Our aim is to find the pressure at which HfSn3SeS7 (P3m1) has a minimum direct gap of 1.94 eV, within 0.01 eV. To this end we carry out a series of HSE06@PBE calculations in GPAW. The crystal structures used here had been relaxed beforehand with PBE+D3(BJ). We should keep in mind that runs are possible only at 0, 1.5, 3, 4.5 and 6 GPa.

Our first run is made at 0 GPa and returns 2.01 eV.

The first run was made at one end of the range of settings, and its value came out too high. Only settings on one side of it are left to try, so we turn next to 1.5 GPa, which gives 1.96 eV.

We are moving in the right direction but have not gone far enough. Continuing to 3 GPa, we obtain 1.90 eV.

Between the neighbouring settings 1.5 GPa and 3 GPa the result passes through the target of 1.94 eV, but neither of them lands within the tolerance. The best we can offer is 1.5 GPa, at 1.96 eV. A straight line through the two results suggests that the target corresponds to roughly 2.0 GPa.